For Al2CS (P3m1), the biaxial strain in the (11-20) plane is sought at which the density equals 2.661 g/cm³, with a tolerance of 0.005 g/cm³. The values are obtained from calculations with PBEsol+D3 in SIESTA 5.4.2. Results can be obtained at -2.4, -1.6, -0.8 and 0 %, and at no other settings.

The first run, at -1.6 %, gives 2.727 g/cm³. The result so far is too high. The relation that stretching a crystal usually lowers its density determines the side on which the search continues, and the calculation at -0.8 % yields 2.695 g/cm³. The last two runs, joined by a straight line, indicate the target at roughly +0.05 %. The closest setting that can be used is 0 %, where the result is 2.662 g/cm³. The value falls within the accepted tolerance, which brings the search to an end after three runs.